The task is to identify which of 14 films that contain bismuth has a minimum direct gap within 0.070 eV of 1.744 eV, calculating the minimum direct gap with PBEsol in VASP 6.6.1 for one candidate at a time. Earlier calculations already provide the mean nearest-neighbour distance for each candidate. These values are:

| candidate | crystal structure | film | mean nearest-neighbour distance (Å) |
|---|---|---|---|
| Bi2O3(0001) | R-3c | 6.9 Å | 2.170 |
| CuBiSeO(100) | P4/nmm | 7.8 Å | 2.271 |
| Ga2InBiSb2(11-20) | P3m1 | 8.9 Å | 2.689 |
| AgBiS2(11-20) | R-3m | 4.0 Å | 2.412 |
| NaBiF6(001) | Fm-3m | 8.6 Å | 2.045 |
| Y2Ni2BiSb(11-20) | R3m | 4.5 Å | 2.531 |
| Tl2BiSbSe4(010) | C2/m | 4.2 Å | 2.744 |
| BiSbSe3(100) | Pnma | 17.4 Å | 2.717 |
| BiSbTe2Se(010) | Cm | 6.4 Å | 2.793 |
| Bi2Se2O(100) | P4/nmm | 8.1 Å | 2.469 |
| Al3GaBiAs3(11-20) | R3m | 10.3 Å | 2.483 |
| BiSb3Te6(010) | Cm | 8.5 Å | 2.837 |
| Mg3Bi2(11-20) | P-3m1 | 4.7 Å | 2.891 |
| KMgBi(100) | P4/nmm | 12.2 Å | 3.131 |

Earlier results show a trend for films that contain bismuth. Those whose mean nearest-neighbour distance is larger mostly have a smaller minimum direct gap, and this guides the selection.

The first candidate is CuBiSeO(100), with a minimum direct gap of 0.496 eV.

To bring the value up, NaBiF6(001) is chosen for its smaller mean nearest-neighbour distance of 2.045 Å. It yields 3.063 eV.

A straight line through the last two results puts the target at a mean nearest-neighbour distance of about 2.161 Å. Of the remaining crystals, Bi2O3(0001) comes nearest (2.170 Å) and gives 2.104 eV.

No untried candidate has a mean nearest-neighbour distance between 2.170 Å and 2.271 Å, the range that the results and the search rule point to. The search therefore ends without a result after three runs. The closest computed value was Bi2O3(0001)'s, 2.104 eV.